We want to find, among 9 crystals that contain phosphorus, one with a mean nearest-neighbour distance of 2.3772 Å, give or take 0.0300 Å. Candidates are calculated one after another with SOGGA11 in VASP 6.6.1.

Below, each candidate is listed with its known mean atomic mass.

```
candidate         mean atomic mass (u)
Be2GeSnP4 (I-4)                  41.66
Lu2BiP (P4/nmm)                 147.47
Cu2GeSnP4 (I-4)                  55.29
Ca2AuP (Heusler)                 77.03
Ga4SbP3 (P-43m)                  61.70
CaAlPO (P6_3mc)                  28.51
Cd2SiSnP4 (I-4)                  61.94
B3PN2 (Imm2)                     15.24
Cu6BiPS8 (F-43m)                 54.86
```

Previous results for crystals that contain phosphorus point to a trend: a higher mean atomic mass mostly comes with a larger mean nearest-neighbour distance. The search follows this trend.

The search begins with Be2GeSnP4, giving 2.2285 Å. The result is too low. Choosing a higher mean atomic mass, we take Cu2GeSnP4, whose mean atomic mass is 55.29 u, and get 2.3176 Å. The last two results, taken on a straight line, reach the target at a mean atomic mass of approximately 64.41 u. The candidate closest to this value is Cd2SiSnP4 (61.94 u), for which the result is 2.3631 Å. This is the crystal in question, found after three runs.